The task is to find the pressure at which BAs (zinc blende) has a volume per atom of 13.382 Å³, within 0.050 Å³, using PBE+D3 calculations in CP2K. Runs are possible at 0, 2.5, 5 and 10 GPa, and at no other settings.

A first calculation is made at 5 GPa. It returns 13.291 Å³. The result so far is too low, and physics points the way: pressure lowers the volume per atom. Moving accordingly to 2.5 GPa gives 13.521 Å³. Neither 2.5 GPa nor 5 GPa lands within the tolerance, although these neighbouring settings give results on either side of 13.382 Å³. The nearer one is 5 GPa, with 13.291 Å³. Interpolating in a straight line, the target would be reached at about 4.0 GPa.